**On the shear strain between [010] and [001] needed for a given mean nearest-neighbour distance in Cu3Ag3Sn2 (Pmm2)**

To find the shear strain between [010] and [001] that brings the mean nearest-neighbour distance of Cu3Ag3Sn2 (Pmm2) to 2.7988 Å within 0.0009 Å, runs with PBE in VASP 6.6.1 are made at several settings. Runs could be performed at 0, +1.5, +3 and +4.5 % and at no other settings.

To begin with, a run at +3 % gives 2.7877 Å. A second run at 0 % is needed, because the value is too low and one run does not reveal which way to move. It gives 2.7990 Å.

The result falls within the tolerance, which concluded the search. Interpolating between the runs places the exact value of 2.7988 Å at about +0.05 %.